Which biaxial strain in the (001) plane gives MgZnTe2 (P-4m2) the wanted mean nearest-neighbour distance

Which biaxial strain in the (001) plane puts the mean nearest-neighbour distance of MgZnTe2 (P-4m2) at 2.6825 Å, allowing 0.0008 Å either way? Runs with PBEsol in VASP 6.6.1 provide the answer. The calculations could be run only at -0.5, 0, +0.5 and +1 %.

The search begins at 0 %, which gives 2.6803 Å. A known effect guides the next step: stretching a crystal usually moves its atoms apart. The value so far is too low. So the search moves to +0.5 %. That run gives 2.6842 Å. Here the search comes up empty. The target of 2.6825 Å falls between the results of the neighbouring settings 0 % and +0.5 %. Neither one is close enough. +0.5 % comes nearest, with 2.6842 Å. Interpolating in a straight line suggests the target would be reached at about +0.28 %.